**Finding the biaxial strain in the (001) plane at which BaSn2PbO6 (I-42m) reaches a target band gap**

The task is to find the biaxial strain in the (001) plane at which BaSn2PbO6 (I-42m) has a band gap of 1.35 eV, to within 0.02 eV. Calculations with PBE, performed in VASP 6.6.1, provide the answer. Calculations can be carried out only at the following settings: -3, -1.5, 0, +1.5 and +3 %.

A first calculation is made at 0 %. The result is 1.20 eV. The value is below the target, and one run alone does not indicate the direction of change. A second run at -1.5 % gives 1.29 eV.

A straight line through the last two runs reaches the target at about -2.5 %. The nearest available setting is -3 %, which gives 1.34 eV. This agrees with the target of 1.35 eV within the tolerance, which concludes the search after three runs.

All of the runs discussed so far are collected in the following table, in the order of execution.

| strain (%) | band gap (eV) |
|---|---|
| 0 | 1.20 |
| -1.5 | 1.29 |
| -3 | 1.34 |